**Mean nearest-neighbour distance of Co2NiPtSi4 (Pm) as a function of biaxial strain in the (001) plane**

Goal: find the biaxial strain in the (001) plane at which the mean nearest-neighbour distance of Co2NiPtSi4 (Pm) reaches 2.2754 Å, within 0.0010 Å. Calculations with PBEsol in SIESTA are used to answer this. Of all possible settings, only -3, -2, -1 and 0 % can be used in a run.

At -1 %, the first calculation returns 2.2790 Å.

Result too high at this point. It is known that stretching a crystal usually moves its atoms apart. Following that, -3 % was tried and gave 2.2669 Å.

Fitting a straight line to the last pair of runs points to about -1.6 %. At -2 %, the nearest setting on offer, the result is 2.2730 Å.

Neither -2 % nor -1 % comes within tolerance of the target, although the two neighbours bracket 2.2754 Å. Of the two, -2 % is closer, at 2.2730 Å. By linear interpolation the target would sit at about -1.6 %.